Calculations with PBEsol in GPAW 26.7.0 determine the share of S replaced by Se at which MgHgS2 (P3m1) has a band gap of 0.482 eV, to within 0.020 eV. Runs are available only at 0, 16.7, 66.7, 83.3 and 100 %.

First run, at 0 %: 0.800 eV. Run one sat at the edge of the available settings and came out too high. With one side left to search, 16.7 % is next. Result: 0.687 eV.

By a linear estimate the target lies at about 47 %. The next run is at the nearest available setting, 66.7 %: 0.472 eV. The target is 0.482 eV, and this result is within tolerance. The search ends after three runs.